At which strain along [010] under uniaxial stress does the effective hole mass of MgSn5O6 (Cm) reach 1.152 mₑ, within 0.005 mₑ? We answer this with calculations using PBE in VASP 6.6.1. Runs are available at 0, +0.8, +1.6 and +2.4 % and at no other settings.

To begin, we try 0 %. The result is 1.060 mₑ. The value from the first run, made at the end of the range, is too low. The remaining settings all lie on one side, so +0.8 % comes next. It yields 1.090 mₑ.

A straight line through the last two runs reaches the target at about +2.45 %. The nearest available setting is +2.4 %, which gives 1.154 mₑ. This result is close enough to the target, so the search stops after three runs.